Target: a longitudinal speed of sound of 5.719 km/s within 0.200 km/s. Candidates: 9 crystals that contain vanadium. Calculations: PBEsol, CP2K, one at a time. Mean nearest-neighbour distance of the candidates, from earlier calculations:

```
candidate     structure  mean nearest-neighbour distance (Å)
VCoSi      half-Heusler                               2.3245
VNiSb      half-Heusler                               2.5406
VNiAs      half-Heusler                               2.4116
VCoSn      half-Heusler                               2.5039
VN            rock salt                               2.0427
VRuSb      half-Heusler                               2.6042
VFeSb      half-Heusler                               2.4971
VB2              P6/mmm                               1.9100
VAlFe2          Heusler                               2.4476
```

In earlier results for crystals that contain vanadium, the longitudinal speed of sound is mostly lower where the mean nearest-neighbour distance is larger. This is used to select among the candidates.

For VB2, the first candidate, the longitudinal speed of sound is 11.045 km/s. The result exceeds the target. Next: VFeSb, whose mean nearest-neighbour distance is larger (2.4971 Å). Result: 5.638 km/s. This crystal is the one sought, and the search ends.